The aim was to find the shear strain between [1-100] and [0001] that brings the minimum direct gap of Si6GeC5 (P31m) to 1.445 eV, within 0.005 eV. I calculated it with LDA in CP2K 2026.2. Only the settings 0, +1.5, +3 and +4.5 % are open to calculation here.

At +4.5 %, the first run gives 1.356 eV. My first run used a setting at one end of the range, and its value came out too low. That leaves only the settings on one side, so I ran +1.5 % next. It gives 1.429 eV. That was the right direction, but not far enough. The next run, at 0 %, gives 1.456 eV. The search ends here without a match. 0 % and +1.5 % are neighbours among the available settings, and 1.445 eV lies between their results. Neither result is within the tolerance. Of the two, 0 % comes closest with 1.456 eV. A linear interpolation places the target at about +0.6 %.